### Finding the biaxial strain in the (001) plane that gives GaIn2As3 (I-4m2) a chosen maximum zone-centre phonon frequency without LO shift

This section looks for the biaxial strain in the (001) plane at which the maximum zone-centre phonon frequency without LO shift of GaIn2As3 (I-4m2) comes to 221.8 cm⁻¹ (to within 0.9 cm⁻¹). The calculations use PET-OMat-S in UPET. The choice of settings is limited to -1.2, 0, +1.2 and +2.4 %, and no further values can be calculated.

The first run, at +1.2 %, gives 224.4 cm⁻¹. This is above the target. With only one result, the direction is not yet known, so a second run at +2.4 % is needed. It yields 219.7 cm⁻¹. The target of 221.8 cm⁻¹ lies between the results for +1.2 % and +2.4 %, which are neighbouring settings, yet neither result falls within the tolerance. The closer of the two is +2.4 %, with 219.7 cm⁻¹. A straight line between the two results reaches the target at about +1.9 %.